Among 11 crystals that contain nitrogen, which has a band gap of 0.582 eV, within 0.100 eV? To find out, we calculated the band gap of one candidate at a time with PBE in CP2K.

The following table lists the mean nearest-neighbour distance of each candidate, taken from earlier calculations.

\begin{tabular}{lrr}
\hline
candidate & structure & mean nearest-neighbour distance (Å) \\
\hline
Y2AlN3 & P-3m1 & 2.308 \\
AlGaN2O8 & C2 & 1.460 \\
Al2GaN3 & Immm & 2.043 \\
ZrHfW2N4O4 & Cm & 1.934 \\
Ge5SnN8 & I-4 & 1.883 \\
NbAlN2 & P-3m1 & 2.100 \\
YScAlN3 & Imm2 & 2.170 \\
AlGaIn2As3N & R3m & 2.402 \\
WMoN2 & P-6m2 & 2.171 \\
GaAlN2 & R-3m & 2.074 \\
TaNbN2 & Amm2 & 2.227 \\
\hline
\end{tabular}

In earlier results for crystals that contain nitrogen, the mean nearest-neighbour distance and the band gap mostly move in opposite directions, so that a larger mean nearest-neighbour distance goes with a smaller band gap. We use this to pick candidates.

The search begins with TaNbN2. Its band gap is 0.000 eV. The result falls short of the target, which points to a crystal with a smaller mean nearest-neighbour distance. For GaAlN2, with 2.074 Å, the value is 2.054 eV. A straight line through the last two results puts the target at a mean nearest-neighbour distance of about 2.184 Å. Of the candidates left, WMoN2 comes nearest (2.171 Å), and it gives 0.000 eV. The linear estimate based on the last two results is a mean nearest-neighbour distance of about 2.144 Å. We therefore calculated YScAlN3, whose mean nearest-neighbour distance of 2.170 Å is the closest among those left, and obtained 0.566 eV. With this result, the crystal is identified after four runs.